### Selecting from crystals that contain bromine by band gap

The task is to find, among 13 crystals that contain bromine, a crystal with a band gap of 6.041 eV, within 0.200 eV. Each candidate is calculated in turn with HSEsol in VASP. Before these calculations, all structures had been relaxed with PBE. The table below gives the known mean atomic mass of each candidate.

| candidate | structure | mean atomic mass (u) |
|---|---|---|
| Cs2AlAgBr6 | Fm-3m | 88.0 |
| Li4Br3Cl | Pm-3m | 37.9 |
| K2SeBr6 | Fm-3m | 70.7 |
| Cs2InAgBr6 | Fm-3m | 96.8 |
| Cs2GaAgBr6 | Fm-3m | 92.3 |
| Cs4HBr2F | Cmmm | 88.9 |
| Rb3BrO | Pm-3m | 70.5 |
| Rb2BrCl | P4mm | 71.6 |
| RbKSeBr6 | I-4m2 | 75.9 |
| Cs2AgSbBr6 | Fm-3m | 97.5 |
| Cs2SnI4Br2 | Imm2 | 116.9 |
| CsRbSnI4Br2 | Cm | 111.6 |
| LiBr | rock salt | 43.4 |

For crystals that contain bromine, earlier results suggest a simple guide: a higher mean atomic mass usually comes with a smaller band gap.

Our first calculation is for Cs4HBr2F, and it gives a band gap of 4.047 eV.

With the result below the target, the next choice is Rb3BrO, which has a lower mean atomic mass of 70.5 u. Its result is 1.489 eV.

The result for Rb3BrO moved away from the target, against the rule of thumb, so the mean atomic mass is not all that counts. The search goes on. We need to go up, so we try a lower mean atomic mass: Li4Br3Cl at 37.9 u, which gives 6.293 eV.

The last two results, joined by a straight line, call for a mean atomic mass of about 39.6 u. We take LiBr, the nearest remaining match at 43.4 u, and get 5.984 eV.

That lies close enough to 6.041 eV, so this is the crystal the search was meant to find.